# A crystal of the required substitution energy among zinc-doped crystals

We searched among 12 zinc-doped crystals for one with a substitution energy of 3.591 eV, within 0.100 eV, calculating the substitution energy of one candidate at a time with PBE in the unnamed plane-wave code.

The table below lists the distance to the site's neighbours of each candidate, taken from earlier calculations.

```
candidate    crystal structure                      defect  mean distance to neighbours (Å)
CoNi4Si10                 Immm  Zn-doped, cell of 30 atoms                           2.4832
V3Co2NiSi3                P3m1  Zn-doped, cell of 36 atoms                           2.4783
Al3Cu2PtIr2               Cmm2  Zn-doped, cell of 32 atoms                           2.7015
NiPtSiGe                    Pm  Zn-doped, cell of 32 atoms                           2.6848
AlGa3As2P2                  Cm  Zn-doped, cell of 32 atoms                           2.4067
Al2InSb3                    Cm  Zn-doped, cell of 24 atoms                           2.6767
CoSi2                 fluorite  Zn-doped, cell of 24 atoms                           2.4720
Al3GaO6                     Cm  Zn-doped, cell of 40 atoms                           2.0900
YGa2N3                    P3m1  Zn-doped, cell of 24 atoms                           2.0957
Mg3BN3                P6_3/mmc  Zn-doped, cell of 56 atoms                           1.7930
MgAlAu2               P6_3/mmc  Zn-doped, cell of 32 atoms                           2.6874
GaInCdSe4                  I-4  Zn-doped, cell of 35 atoms                           2.4830
```

For zinc-doped crystals, earlier results indicated that a larger distance to the site's neighbours mostly went with a lower substitution energy. We used this to choose among the candidates. A first run was made for Zn-doped YGa2N3, giving 2.177 eV. Since the value was below the target, the search moved to a smaller distance to the site's neighbours with Zn-doped Mg3BN3, at 1.7930 Å, which gave 3.608 eV. With the value inside the tolerance around the target of 3.591 eV, this crystal was the answer, found after two runs.